Using PBEsol in SIESTA, we look for the biaxial strain in the (001) plane at which BaAl2In2 (Imm2) reaches a density of 5.16 g/cm³, allowing 0.01 g/cm³ either way. Only a fixed set of settings is available for runs, namely 0, +1.2, +2.4 and +3.6 %.

We start at 0 % and get 5.36 g/cm³. Running +1.2 % next gives 5.28 g/cm³. The choice of side comes from the fact that stretching a crystal usually lowers its density, and the value before it was too high. Going further in the same direction, the run at +3.6 % gives 5.16 g/cm³. This is close enough to 5.16 g/cm³: +3.6 % gives 5.16 g/cm³. That makes three runs altogether.

Here are all the runs described above, in the order we did them:

```
strain (%),density (g/cm³)
0,5.36
1.2,5.28
3.6,5.16
```